A screen of crystals of three elements by mean nearest-neighbour distance

The question here is which of 12 crystals of three elements reaches a mean nearest-neighbour distance of 2.6830 Å, give or take 0.0400 Å. We calculated the mean nearest-neighbour distance one candidate at a time, using PBE in SIESTA 5.4.2. The known mean atomic mass values of the candidates are these:

| candidate | structure | mean atomic mass (u) |
|---|---|---|
| AlIn2As3 | I-4m2 | 80.23 |
| BaAlAg2 | R-3m | 95.01 |
| Nb2SnC | P6_3/mmc | 79.13 |
| LiPtF6 | R-3 | 39.50 |
| Mg3GaN | Pm-3m | 31.33 |
| TaNbO5 | Pmm2 | 50.55 |
| TiAl8Ag3 | C222 | 48.94 |
| LiBiO3 | R-3 | 52.78 |
| Ti2Al3Ru | I-4m2 | 46.29 |
| CsPb2Cl5 | I4/mcm | 90.57 |
| TiCoSi4 | Amm2 | 36.52 |
| NbAlRu2 | Heusler | 80.51 |

Among crystals of three elements, earlier results show that a larger mean nearest-neighbour distance is mostly found where the mean atomic mass is higher. This guided our choice.

1. For AlIn2As3, our first candidate, we get a mean nearest-neighbour distance of 2.5986 Å.
2. The value is below the target, so we picked NbAlRu2, which has a higher mean atomic mass (80.51 u). Its result is 2.6833 Å.

This crystal fits the target of 2.6830 Å, and the search ends after two runs.